The search varies the pressure until the density of AlB3N4 (Imm2) matches 2.38 g/cm³ within 0.02 g/cm³, using PET-OMat-S+D3(BJ) in UPET. Only the settings 0, 1.5, 3 and 4.5 GPa are available for this search.

The first run, at 0 GPa, gives 2.26 g/cm³. The value so far is too low. Since pressure raises the density, the search moves to 3 GPa, which gives 2.49 g/cm³.

The last two runs, joined by a straight line, point to about 1.6 GPa. The search takes 1.5 GPa, the nearest available, and obtains 2.38 g/cm³. The value falls within the tolerance of the target, which ends the search.